# Finding the pressure that gives TiAl2CoNi2 (Amm2) a chosen lattice parameter b

Using PET-OMat-S in UPET, we search for the pressure that gives TiAl2CoNi2 (Amm2) a lattice parameter b of 4.0648 Å, within 0.0040 Å. The choice is limited to 0, 4, 8 and 12 GPa, because runs were possible only at these settings.

The first run, at 12 GPa, gives 4.0389 Å. Up to this point the value was too low. It is known that pressure usually shortens the lattice parameters, so the search moved to 4 GPa and obtained 4.0892 Å.

From a straight line through the last two runs, the target should be reached near 7.9 GPa. The run at 8 GPa, the nearest available setting, gives 4.0630 Å. This is within the tolerance, so the search ended after three runs.